At which share of S replaced by Se does the lattice parameter a of CdS (zinc blende) come to 5.9446 Å, within 0.0100 Å? We answer this with r2SCAN calculations in VASP. Runs are available at 0, 25, 50, 75 and 100 % and at no other setting.

At 50 %, the first calculation yields 6.0144 Å. Too high so far. Lacking a direction from a single run, we calculate at 75 % and obtain 6.0785 Å.

A straight line through the two latest points meets the target near 23 %. At 25 %, the closest available setting, we obtain 5.9511 Å. That meets the target of 5.9446 Å within the tolerance, and the search stops after three runs.